The aim is to find the biaxial strain in the (001) plane that brings the minimum direct gap of YIn2N3 (C2/c) to 1.203 eV, within 0.010 eV. This is done by a sequence of calculations with LDA (VWN) in FLEUR MaX-R8.1. The crystal structures had been relaxed beforehand with r2SCAN. The settings open to calculation are restricted to -4.5, -3, -1.5 and 0 %.

The first run, at -1.5 %, gives 1.129 eV. This falls short of the target, but one run alone does not reveal how the value responds to the setting. A second run at -4.5 % gives 1.261 eV. From a straight line through the two most recent results, the target is expected at about -3.2 %. At -3 %, the closest setting available, 1.209 eV is obtained. The tolerance is thereby met, and no further runs are needed.

A summary of every run described so far is provided below, with the runs listed in the order in which they were made.

| strain (%) | minimum direct gap (eV) |
|---|---|
| -1.5 | 1.129 |
| -4.5 | 1.261 |
| -3 | 1.209 |